To find the crystal among 13 crystals of space group P4/mmm whose density is 7.4 g/cm³, within 0.3 g/cm³, the candidates were calculated one by one with VASP 6.6.1 at the r2SCAN level. The mean atomic mass of every candidate is already known and is listed in the table below.

```
candidate  mean atomic mass (u)
TlSn                        162
LaLuAs2                     116
Ga2AsN                       57
BN                           12
Zn2SeS                       60
TaRu                        141
SbP                          76
LuGaP2                       77
H                             1
La2In8Rh                    118
Sr2TeS                       84
GaAlAs2                      62
K                            39
```

The choice of candidates was guided by earlier results for crystals of space group P4/mmm, which show that those with a higher mean atomic mass mostly have a higher density as well.

I started with Ga2AsN, and its density comes out as 6.5 g/cm³.

Because the last result is too low, GaAlAs2 was taken next, as its mean atomic mass of 62 u is higher, and the calculation gives 5.5 g/cm³.

Against the rule of thumb, GaAlAs2 moved the result further from the target, which shows that the mean atomic mass alone does not decide the outcome, and the search goes on. Since the result is too low, I chose a crystal with a higher mean atomic mass next, namely Sr2TeS (84 u), and it gives 4.2 g/cm³.

This does not fit the rule of thumb, since the result for Sr2TeS is further from the target, which means that more than the mean atomic mass is involved, and the search continues. Since the result is too low, I chose a crystal with a higher mean atomic mass next, namely La2In8Rh (118 u), and it gives 7.8 g/cm³.

From a linear estimate based on the last two results, the target lies at a mean atomic mass of about 114 u. I therefore chose LaLuAs2, the nearest remaining candidate with 116 u, which gives 7.3 g/cm³.

This is close enough to the target of 7.4 g/cm³, so this crystal is the one that was sought, found after five runs.